The target is a volume per atom of 8.96 Å³ ± 0.04 Å³ for Mg3ZnO4 (P4/mmm). The required pressure is found from rigid-ion Morse runs in LAMMPS. Calculations are available only at 0, 5, 10 and 20 GPa.

The first run, at 0 GPa, gives 9.41 Å³. The result so far is too high. Given that pressure lowers the volume per atom, 5 GPa is run next and yields 9.16 Å³. From a straight line through the last two points, the target lies near 9.0 GPa. The run at 10 GPa, closest to it, yields 8.94 Å³. The result lies within tolerance, so the search stops after three runs.

Runs are summarized below in the sequence in which they were carried out.

```
pressure (GPa)	volume per atom (Å³)
0	9.41
5	9.16
10	8.94
```